At which biaxial strain in the (0001) plane does the strain normal to the plane of Ti3GeC2 (P6_3/mmc) come to -0.58 %, within 0.10 %? This is determined here by calculations with PBE, carried out in VASP 6.6.1. Only the settings -2.4, -1.2, +1.2 and +2.4 % were available for the runs.

The first run, at -1.2 %, gives 0.66 %. At this point the result is too high. It is known that a crystal that is stretched in a plane usually gets thinner across it. This points the search toward +1.2 %, where the value is -0.64 %. The result lies within the tolerance, and the search is complete after two runs. By interpolation between the results, a value of exactly -0.58 % corresponds to about +1.09 %.